The aim is to find, among 12 crystals of space group Amm2, one with a bulk modulus of 163.4 GPa, within 6.0 GPa. Candidates are calculated one by one with PET-MAD-S 1.6 in UPET 0.3.1. The table lists the volume per atom of each candidate, taken from earlier calculations.

\begin{tabular}{lr}
\hline
candidate & volume per atom (Å³) \\
\hline
ZrTi2NbSi8 & 14.909 \\
Sc2Al3InN6 & 10.114 \\
TaWSi2Ge2 & 14.683 \\
Nb6Si2CN3 & 13.011 \\
CaZrGa2Pb2 & 24.674 \\
ZrPN3 & 14.579 \\
MgRu6As2P2 & 14.265 \\
GeSn4C3 & 18.905 \\
ZrTi2TaSi8 & 14.848 \\
ZrTi2VSi8 & 14.415 \\
Al2Ga2SbP3 & 22.443 \\
Ca2InAg & 28.520 \\
\hline
\end{tabular}

Among crystals of space group Amm2, a larger volume per atom has mostly gone with a lower bulk modulus in earlier results. The choice follows this trend.

ZrPN3 comes first. Its bulk modulus is 178.1 GPa.

The last result is too high. A larger volume per atom points to ZrTi2NbSi8 (14.909 Å³), which gives 131.9 GPa.

That is too low, so the next candidate has a smaller volume per atom: TaWSi2Ge2, at 14.683 Å³. It gives 163.8 GPa.

A match. Search finished after three runs.